Screening crystals that contain scandium for a target Young's modulus

Calculations with UPET 0.3.1 at the PET-OMat-S level were carried out candidate by candidate to find which of 16 crystals that contain scandium has a Young's modulus of 82.37 GPa within 10.00 GPa. The following table collects the formation energies of the candidates, which are known from earlier calculations.

| candidate | structure | formation energy (eV/atom) |
|---|---|---|
| ScTiN2 | P-3m1 | -1.87 |
| ScAlCl6 | R-3 | -1.91 |
| Y2ScAl2InN6 | C2/m | -1.12 |
| Sc2CuAg | Heusler | -0.26 |
| Sc5In2N7 | C2/m | -1.31 |
| NaScBi2As2 | Pmm2 | -0.39 |
| YScAlN3 | Cm | -1.50 |
| ScInCo6N2 | P4/mmm | -0.19 |
| ScPd3 | Cu3Au type | -0.85 |
| Y3Sc4InN8 | Pmmm | -1.55 |
| YScN2 | Imma | -1.81 |
| CaLuScTe2Se2 | P2/m | -1.60 |
| RbMg4ScAs4 | P2/m | -0.66 |
| ScIn4SbAs5N | P3m1 | -0.09 |
| ScTaRu2Si2 | Pmn2_1 | -0.76 |
| ScAlAs2 | R3m | -0.62 |

Since earlier results for crystals that contain scandium show that a higher formation energy mostly goes with a lower Young's modulus, the candidates are chosen with this in mind.

A first calculation for YScAlN3 gives 257.52 GPa. With the result above the target, we turned to ScAlAs2, whose formation energy of -0.62 eV/atom is higher, and found 41.75 GPa. On a linear estimate, the target should be met at a formation energy near -0.79 eV/atom. ScTaRu2Si2, with a formation energy of -0.76 eV/atom, is the nearest of the remaining crystals and gives 219.48 GPa. On a linear estimate from the two most recent results, the target corresponds to a formation energy near -0.65 eV/atom. The closest remaining candidate is RbMg4ScAs4, at -0.66 eV/atom. Its result is 76.16 GPa. Since this lies within the tolerance, this crystal is the one that was looked for, and four runs were needed in all.